**Screening crystals of space group Pm that contain phosphorus for a target Young's modulus**

Among 13 crystals of space group Pm that contain phosphorus, I looked for one with a Young's modulus of 90.9 GPa within 2.0 GPa, calculating the Young's modulus with PBEsol in VASP for one candidate at a time. Earlier calculations provide the formation energy for each of the candidates. These values are collected in the table below.

| candidate | formation energy (eV/atom) |
|---|---|
| Al4AsP3 | −0.5358 |
| Ga2In2SbAsP2 | −0.2023 |
| AlIn3As2P2 | −0.2654 |
| Al8As5P3 | −0.4801 |
| Al4PN3 | −1.0555 |
| Ga4AsP3 | −0.3666 |
| In4AsP3 | −0.1902 |
| Al4Sb2AsP | −0.2734 |
| K4Na4AsPCl2 | −0.8008 |
| Ga4SbAs2P | −0.2441 |
| Al3InAs2P2 | −0.4154 |
| Al4Ga2Sb3P3 | −0.2301 |
| AlGa3SbAs2P | −0.2861 |

Among crystals of space group Pm that contain phosphorus, a higher formation energy has in earlier calculations mostly gone together with a lower Young's modulus, and I relied on this to choose the next candidate.

1. The first candidate was Ga4AsP3, for which I obtained a Young's modulus of 124.3 GPa.
2. That is too high. Moving to a higher formation energy, I calculated In4AsP3, whose formation energy is −0.1902 eV/atom, and found 78.5 GPa.
3. A linear estimate from the last two results places the target near a formation energy of −0.2380 eV/atom. The nearest remaining candidate is Ga4SbAs2P, with −0.2441 eV/atom, which gave 99.0 GPa.
4. Drawing a straight line through the two most recent points, I expect the target at a formation energy of roughly −0.2228 eV/atom. I therefore calculated Al4Ga2Sb3P3, whose formation energy of −0.2301 eV/atom is the closest left, and obtained 92.3 GPa.

The crystal thus meets the criterion, and the search was complete after four runs.